The electron affinity of films with (110) faces and the choice of a crystal

The task is to find which of 11 films with (110) faces has an electron affinity of 2.0 eV, within 0.2 eV. The electron affinity is calculated with LDA in CP2K, one candidate at a time. A word on the structures: they were relaxed with PBE before the calculations reported here. Earlier calculations give the band gap of every candidate. These values are collected in the following table.

```
candidate	crystal structure	film	band gap (eV)
CsTlICl(110)	P4mm	3.5 Å	2.816
K2MgMnF6(110)	C2/m	9.3 Å	2.193
InN(110)	zinc blende	8.9 Å	0.411
Pb2SeS(110)	P4mm	15.3 Å	0.663
Y2Si2O7(110)	C2/m	5.4 Å	3.466
Sc2AlN3(110)	I4/mmm	6.6 Å	0.742
InP(110)	–	8 Å, P at the surface	1.099
SnSiO4(110)	I4_1/amd	4.6 Å	1.517
TiO2(110)	–	10 Å, O at the surface	1.222
Cs2HgO2(110)	I4/mmm	6.4 Å	1.967
K2NaCl3(110)	I4/mmm	9.3 Å	4.564
```

In earlier results for films with (110) faces, the crystals whose band gap is larger mostly have an electron affinity that is smaller. This trend guides the choice. For Y2Si2O7(110), the first candidate, the calculation gives an electron affinity of 3.0 eV. The result lies above the target. We therefore turn to a crystal with a larger band gap, namely K2NaCl3(110) (4.564 eV), and obtain 1.9 eV. Since the result is within the tolerance, the search has found its crystal.